This section finds the biaxial strain in the (001) plane that gives Mg2ZnO3 (C2/m) a mean nearest-neighbour distance of 2.092 Å. The tolerance is 0.003 Å. Rigid-ion Morse calculations in LAMMPS are used. Runs are possible only at -3, -2, -1 and 0 %.

The first run, at 0 %, gives 2.098 Å.

The current result is too high. It is known that stretching a crystal usually moves its atoms apart. This points to −1 %, which gives 2.085 Å.

Between −1 % and 0 % there is no further setting to try. Their results enclose 2.092 Å, yet neither is within the tolerance. The closer one is 0 %, at 2.098 Å. A linear estimate places the target near −0.5 %.